We ask which of 9 sheets that contain cadmium has an ionisation energy of 6.818 eV, within 0.090 eV. The ionisation energy is calculated with HSE06 in VASP, one candidate at a time. Structural relaxation had been carried out beforehand with PBE+D3(BJ), and these structures were used without change. As a starting point, the following table gives the band gap of each candidate, taken from earlier calculations.

```json
[
  {"candidate": "MgCdCl4", "form": "3 layers", "band gap (eV)": 5.458},
  {"candidate": "CdCl2", "form": "parallel, Cl over Cl", "band gap (eV)": 5.228},
  {"candidate": "Cd2AsI", "form": "single layer", "band gap (eV)": 1.073},
  {"candidate": "CdI2", "form": "2 layers", "band gap (eV)": 3.310},
  {"candidate": "MgCdBr2Cl2", "form": "single layer", "band gap (eV)": 4.922},
  {"candidate": "CdBr2", "form": "single layer", "band gap (eV)": 4.524},
  {"candidate": "CdF2", "form": "parallel, F over F", "band gap (eV)": 5.655},
  {"candidate": "CdPbI4", "form": "2 layers", "band gap (eV)": 3.048},
  {"candidate": "ZnCdP2S6", "form": "2 layers", "band gap (eV)": 3.251}
]
```

Earlier results give a useful pointer here: among sheets that contain cadmium, those with a larger band gap tend, in most cases, to have a higher ionisation energy as well.

1. A first calculation on Cd2AsI yields 4.575 eV.
2. Being below the target, this result leads us to ZnCdP2S6, which has a larger band gap of 3.251 eV. The calculation returns 6.810 eV.

The search thus ends with this crystal, which matches the target of 6.818 eV within the tolerance. In total it took two runs.